We want to know at which biaxial strain in the (001) plane the mean nearest-neighbour distance of Li2S (antifluorite) comes to 2.442 Å, give or take 0.003 Å. The calculations were done with AM05 in VASP. Keep in mind that we can run it at -2, -1, 0, +1 and +2 %, and at no other setting.

At 0 %, the first calculation gave 2.468 Å. Up to now the value is too high. It is known that stretching a crystal usually moves its atoms apart. Following that, the search moves on to -2 %, where the result is 2.443 Å. This result is close enough to 2.442 Å, so no further runs are needed. The search took two runs in total.